**How a crystal with a target maximum zone-centre phonon frequency without LO shift is picked out from crystals of three elements**

Among 16 crystals of three elements, the one with a maximum zone-centre phonon frequency without LO shift of 317.8 cm⁻¹ is to be found, to within 20.0 cm⁻¹. The candidates are calculated one at a time in MACE 0.3.16 with MACE-MPA-0.

For each candidate, the bulk modulus has been calculated before. The values are as follows.

| candidate | bulk modulus (GPa) |
|---|---|
| MgPbS2 (R-3m) | 59.62 |
| Lu2MgAl (Heusler) | 57.36 |
| GeSn2Pb3 (Cm) | 31.02 |
| GaIn10Sn (C2) | 33.78 |
| Al2CoAg (P3m1) | 109.41 |
| LaGd3O6 (Pm) | 116.37 |
| Al3As2P (I-4m2) | 87.87 |
| HfTiS4 (Pc) | 66.55 |
| Ti2CoCu (P4/mmm) | 132.38 |
| ZnCuO2 (Cm) | 119.86 |
| YIn2N3 (Immm) | 152.83 |
| CoNiCu2 (Cmmm) | 158.19 |
| Mg4Zn3O7 (R-3m) | 159.69 |
| Pd2TeSe3 (P2_1) | 62.25 |
| Ta2PbO6 (R3) | 80.69 |
| Be4GaRe (F-43m) | 230.96 |

Among crystals of three elements, a higher bulk modulus has mostly been found together with a higher maximum zone-centre phonon frequency without LO shift in earlier results. The search is guided by this rule.

To begin with, the maximum zone-centre phonon frequency without LO shift of GaIn10Sn is calculated. It is 108.4 cm⁻¹. The result lies below the target. For this reason Al3As2P is taken next, as its bulk modulus is higher (87.87 GPa). A value of 399.5 cm⁻¹ is obtained. From the last two results, a straight line suggests a bulk modulus of about 72.69 GPa. The candidate closest to this is HfTiS4, with 66.55 GPa, and a value of 327.0 cm⁻¹ is found. Since the result is close enough to the target, 317.8 cm⁻¹, this crystal is taken as the answer.